Goal: a mean nearest-neighbour distance of 1.723 Å for Al2SiO5 (P-1), within 0.001 Å, by choosing the strain along [001] under uniaxial stress. Method: r2SCAN, run in VASP 6.6.1. Only the settings -3, -1.5, 0, +1.5 and +3 % are open to us.

At +3 %, the first run yields 1.725 Å. At this point the value is too high. A known fact helps here: stretching a crystal usually moves its atoms apart. It points the search toward 0 %. The value for 0 % is 1.717 Å. Between 0 % and +3 % the value crosses the target. So we choose +1.5 % next, which gives 1.723 Å. This meets the target within the tolerance. The search took three runs.